Of 11 crystals of three elements, one was sought with an effective hole mass of 2.391 mₑ, within 0.040 mₑ. The effective hole mass was calculated candidate by candidate, using rev-vdW-DF2 in VASP 6.6.1. Known from previous calculations, the band gap of the candidates was as follows.

```
candidate          band gap (eV)
Ga2TeS (R3m)                0.50
W2Te3Se (P3m1)              0.72
Ge4Se3S (P2_1)              0.76
Zr2HfS6 (P-31m)             0.78
PbC2O4 (P-1)                2.69
ZnSnO2 (P2_1/m)             1.12
BiSeCl (Pnma)               1.58
InAlN2 (P3m1)               0.61
Sr2Bi2Se5 (P-3m1)           0.58
SnPbCl4 (R-3m)              2.26
Sn3Se4S2 (P3m1)             0.51
```

For crystals of three elements, earlier results showed band gap and effective hole mass rising together: where the band gap was larger, the effective hole mass was mostly larger as well. The candidates were chosen accordingly.

The search began with Ge4Se3S. Result: 0.427 mₑ. Result too low. Moved to a larger band gap with SnPbCl4 (2.26 eV): 2.397 mₑ. Its result lay within the tolerance, so this was the crystal looked for. The search ended after two runs.